Calculations with PBE in VASP are used to find out at which pressure the lattice parameter c of Ga2PN (R3m) equals 17.54 Å, within 0.02 Å. Only the following settings are available for runs: 0, 3, 6, 9 and 12 GPa.

A first calculation at 0 GPa yields 17.66 Å. Here pressure usually shortens the lattice parameters. With the value so far too high, that places the next run at 6 GPa, and the result there is 17.41 Å. A straight line through the last two runs reaches the target at about 2.9 GPa. The nearest available setting is 3 GPa, which gives 17.53 Å. Since this is within the tolerance, the search is finished after three runs.